At which strain along [010] under uniaxial stress does the volume per atom of Si2GeO6 (C222) reach 14.58 Å³, within 0.01 Å³? You answer this with PET-MAD-S 1.6+D3(BJ) calculations in UPET. For this task, you pick your runs from 0, +1, +2 and +3 % and from nothing else.

A first calculation at +2 % gives 14.53 Å³.

So far the result is too low. We know that stretching a crystal usually gives it more volume. This tells us which side to search, and the next run uses +3 %, which gives 14.58 Å³. With this result the search is complete.